### Target longitudinal speed of sound within crystals of space group C222

The search covers 10 crystals of space group C222. Its aim is a longitudinal speed of sound of 3.7 km/s, within 0.2 km/s. Each step is one calculation with PET-OMat-S in UPET. The candidates and their known mean atomic masses are listed below.

```json
[
  {"candidate": "TaNb2Ge6", "mean atomic mass (u)": 89},
  {"candidate": "Zr2TiTaSi8", "mean atomic mass (u)": 53},
  {"candidate": "V2Zn5In", "mean atomic mass (u)": 68},
  {"candidate": "ZnCd3PbTe4Se", "mean atomic mass (u)": 120},
  {"candidate": "TiNb2Si6", "mean atomic mass (u)": 45},
  {"candidate": "ZrTiMo2O8", "mean atomic mass (u)": 38},
  {"candidate": "NbMo2Si6", "mean atomic mass (u)": 50},
  {"candidate": "In2SbP", "mean atomic mass (u)": 96},
  {"candidate": "NbMo2Ge6", "mean atomic mass (u)": 80},
  {"candidate": "Cr2WSi6", "mean atomic mass (u)": 51}
]
```

This search draws on earlier results for crystals of space group C222. In those, the longitudinal speed of sound was mostly lower when the mean atomic mass was higher. The next candidate is chosen accordingly. The first candidate is NbMo2Ge6. Its longitudinal speed of sound comes out as 5.7 km/s. The value is too high. The search moves to a higher mean atomic mass. For In2SbP, with 96 u, the result is 3.6 km/s. With this result the search is complete after two runs. This crystal is the answer.